This section looks for the biaxial strain in the (0001) plane that gives SiSn3 (P3m1) a volume per atom of 30.582 Å³, within 0.070 Å³. All runs use PBE+D3 in VASP. Calculations are available only at -3, -2, -1 and 0 %.

The starting point is -2 %. There the value is 30.895 Å³. A result that is too high calls for a change of setting. The change is chosen because stretching a crystal usually gives it more volume. -3 % is taken next. It yields 30.543 Å³.

The target of 30.582 Å³ is reached within the tolerance. The search ends after two runs. An exact value of 30.582 Å³ corresponds to about -2.89 %, by interpolation between the runs.